Which of the crystals that contain gallium has the band gap I want?

I had 13 crystals that contain gallium and wanted one with a band gap of 0.95 eV, give or take 0.10 eV. Using revPBE+D3(BJ) in Quantum ESPRESSO, I calculated the band gap for one candidate after another. I used crystal structures that had already been relaxed with PBEsol.

The table gives the mean atomic mass of each candidate, which I knew beforehand:

| candidate | structure | mean atomic mass (u) |
|---|---|---|
| GaInO3 | R-3 | 46.51 |
| Al5GaAs3N3 | P3m1 | 39.28 |
| Ga5SbP4 | I-4m2 | 59.43 |
| GaIn2AsP2 | Imm2 | 72.71 |
| Al2GaInP4 | R3m | 45.30 |
| Ga3InO6 | R3 | 42.00 |
| AlGa2As3 | I-4m2 | 65.20 |
| GaAl3N4 | P3m1 | 25.84 |
| GaIn2As3 | Imm2 | 87.35 |
| Ga2CS | R3m | 45.88 |
| GaBi | zinc blende | 139.35 |
| Ga3In3Sb4As2 | Cm | 99.21 |
| Zn2Al3GaO8 | Cm | 29.24 |

Earlier results offer a useful hint for crystals that contain gallium. Those with a higher mean atomic mass mostly have a smaller band gap, so I chose with that in mind.

1. The search opens with GaInO3, whose band gap turns out to be 1.87 eV.
2. The result is above the target, so I picked GaIn2AsP2, whose mean atomic mass is higher at 72.71 u. It gives 0.51 eV.
3. The linear estimate from the last two results is a mean atomic mass of about 64.23 u. AlGa2As3, with 65.20 u, is nearest among those left and gives 0.92 eV.

With this, the search is over: this crystal is the one I was after.